Among 9 crystals that contain aluminium, one with a formation energy of -1.7389 eV/atom within 0.0600 eV/atom is the goal. We compute the formation energy candidate by candidate with PBEsol in Quantum ESPRESSO 7.5.

For each candidate, earlier calculations already provide the volume per atom. The following table summarises these values.

```
candidate          volume per atom (Å³)
AlInSe3 (Cc)                     26.626
AlGaCu2O4 (P-31m)                10.396
YScAl2N4 (R3m)                   10.494
Al2GaSb2N (Cm)                   20.903
ScAl2GaN4 (I-4)                  11.585
NbAlCo2 (P4/mmm)                 12.411
Al3In5Sb6AsP (Pm)                30.327
CrAl3O6 (R3)                      8.848
Al2GaSb2P (Imm2)                 25.801
```

Earlier results indicate that, within crystals that contain aluminium, the formation energy is mostly higher where the volume per atom is larger. This trend guides the selection.

The first candidate is YScAl2N4, and its formation energy is -1.5230 eV/atom. To bring the result down, the next candidate is CrAl3O6, whose volume per atom of 8.848 Å³ is smaller. It gives -2.8066 eV/atom. A linear estimate calls for a volume per atom of about 10.217 Å³. The nearest candidate still untried is AlGaCu2O4, at 10.396 Å³, and its result is -1.7452 eV/atom. With this result, the search has found the crystal it looks for.